### Finding the strain along [0001] under uniaxial stress that gives B2O3 (P3_121) the wanted band gap

At which strain along [0001] under uniaxial stress does the band gap of B2O3 (P3_121) reach 7.325 eV, within 0.006 eV? We answer this with calculations using r2SCAN in GPAW 26.7.0. Only the settings -3, -1.5, 0, +1.5 and +3 % can be used for the runs, so we have to pick from this list.

Our first run is at 0 %. It gives 7.359 eV.

The result is too high, but a single run does not show which way to move. A second run at −3 % gives 7.419 eV.

A linear estimate based on the last two runs points to about +1.7 %. At +1.5 %, the nearest available setting, the result is 7.326 eV.

This falls within the tolerance, so the search is finished.